The target is a minimum direct gap of 1.69 eV ± 0.02 eV for In6Se5S (single layer). The biaxial strain in its plane is varied and each setting is evaluated with PBE in VASP 6.6.1. Calculations are available only at the following settings: -1, 0, +1 and +2 %.

The first setting, 0 %, yields 1.51 eV. The value falls short of the target, and the direction of change is not yet known. A run at +2 % gives 1.20 eV. The linear estimate is -1.2 %. The nearest setting, -1 %, is calculated next and gives 1.68 eV. This lies within the tolerance, and the search ends.

The runs, in chronological order, are summarized in the following table.

```
strain (%)	minimum direct gap (eV)
0	1.51
2	1.20
-1	1.68
```